The question is which biaxial strain in the (010) plane gives Zn4S3O (Cm) a strain normal to the plane of -2.106 %, to within 0.200 %. I answered it with PBEsol calculations in VASP 6.6.1. Runs are only available at -2.4, -1.2, +1.2 and +2.4 %.

I started at +1.2 % and got -1.042 %. So far the result is too high. Because a crystal that is stretched in a plane usually gets thinner across it, the setting moves to +2.4 %, which gives -1.977 %. That is within the tolerance, so the search stops here.